The aim here is to find the share of Sb replaced by As at which Al3InSb4 (P-43m) has a mean nearest-neighbour distance of 2.6077 Å, within 0.0100 Å. The mean nearest-neighbour distance was calculated with MACE-MPA-0 in MACE. The setting can take only the values 0, 25, 50, 75 and 100 %, and no other values were available for the calculations.

At 50 %, the first calculation yields 2.5751 Å.

This is too low, and a single run does not show in which direction to move, so a second run was made at 100 %. It gives 2.5067 Å.

The linear estimate based on the last two runs is about 26 %. At 25 %, the nearest setting available, the result is 2.6084 Å.

That result lies within the tolerance, so the search stops after three runs.